At which biaxial strain in the (0001) plane does the volume per atom of Ba2CuClO2 (R-3m) reach 24.503 Å³, within 0.050 Å³? To answer this, we ran PBEsol calculations in VASP. The available runs cover -2, -1, 0, +1 and +2 %, and nothing in between or beyond.

At 0 %, the first result is 24.234 Å³. The value so far is too low. Since stretching a crystal usually gives it more volume, the next setting to try is +2 %, which gives 24.704 Å³. Going by a straight line through the last two runs, the target should be at about +1.1 %. Running at the nearest setting, +1 %, gives 24.470 Å³. That is within the tolerance, so the search stops here.